Target: a film height of 4.165 Å for MoTe2 (single layer), to within 0.007 Å, by varying the biaxial strain in its plane. Calculations were done with PBEsol in VASP. The settings open to us are limited to -3, -1.5, 0, +1.5 and +3 %.

The first run, at -1.5 %, gives 4.151 Å.

The value lies below the target, so a second point at +1.5 % was calculated to fix the direction. It gives 4.077 Å.

The result moved away from the target, so the next run is at -3 %, in the opposite direction, giving 4.186 Å.

The target of 4.165 Å is bracketed by -3 % and -1.5 %, which sit next to each other among the settings. Neither result is within the tolerance. -1.5 % is the nearer, at 4.151 Å, and a straight line between the two reaches the target at about -2.1 %.